# VRuBi2O6 (P4/mmm): finding the pressure that gives the wanted lattice parameter c

Goal for VRuBi2O6 (P4/mmm): find the pressure that gives a lattice parameter c of 3.907 Å, to within 0.005 Å. Runs are done in the unnamed code at the PBEsol level. The available settings are 0, 4, 8 and 12 GPa, and no others can be run.

At 0 GPa the result is 3.985 Å.

Pressure usually shortens the lattice parameters. With the value too high, that points to 4 GPa as the next setting. Result: 3.950 Å.

Drawing a straight line through the two latest results points to roughly 8.9 GPa. At 8 GPa, the nearest setting, the value is 3.921 Å.

Moving further in the same direction, to 12 GPa, gives 3.896 Å.

Neither 8 GPa nor 12 GPa comes within the tolerance, though 3.907 Å lies between their results and no setting lies between them. Nearest: 12 GPa, with 3.896 Å. Drawing a straight line between the results gives about 10.2 GPa.